# Ga3AlN4 (P-43m): dependence of the density on biaxial strain in the (110) plane

Calculations with PET-OMat-S in UPET were used to find the biaxial strain in the (110) plane that brings the density of Ga3AlN4 (P-43m) to 5.205 g/cm³ within 0.010 g/cm³. Calculations are available only at 0, +1, +2 and +3 %.

The search starts at 0 %, with a result of 5.289 g/cm³. The value obtained so far is too high, and stretching a crystal usually lowers its density. The search therefore moved to +2 %, where the result is 5.128 g/cm³. A straight line through the last two runs reaches the target at about +1.0 %. The nearest available setting is +1 %, which gives 5.208 g/cm³. With this result inside the tolerance, the search is complete. It required three runs.

Table of all runs, in order of execution:

| strain (%) | density (g/cm³) |
|---|---|
| 0 | 5.289 |
| 2 | 5.128 |
| 1 | 5.208 |